We search 10 crystals of two elements for one with a mean nearest-neighbour distance of 2.801 Å to within 0.020 Å. Candidates are calculated one after another using PET-MAD-S 1.6 in UPET.

The following table gives the mean atomic mass, which is known for all candidates.

\begin{tabular}{lrr}
\hline
candidate & structure & mean atomic mass (u) \\
\hline
BaS2 & Cmmm & 67 \\
CuPd & CsCl type & 85 \\
Ge7C & P3m1 & 65 \\
Nb3Te4 & P6\_3/m & 113 \\
Na2Au & I4/mcm & 81 \\
TeSe3 & R-3c & 91 \\
Ga2S3 & R-3c & 47 \\
Si2C & P-3m1 & 23 \\
HfSi & Cmcm & 103 \\
TaW2 & Fmmm & 183 \\
\hline
\end{tabular}

Among crystals of two elements, a higher mean atomic mass has mostly gone together with a larger mean nearest-neighbour distance in earlier results, and the choice of candidates is guided by this. The search begins with CuPd. Its mean nearest-neighbour distance is 2.581 Å. With the result below the target, we continue with Nb3Te4, whose mean atomic mass is higher at 113 u. It gives 2.804 Å. With this result, the crystal sought has been found, after two runs in total.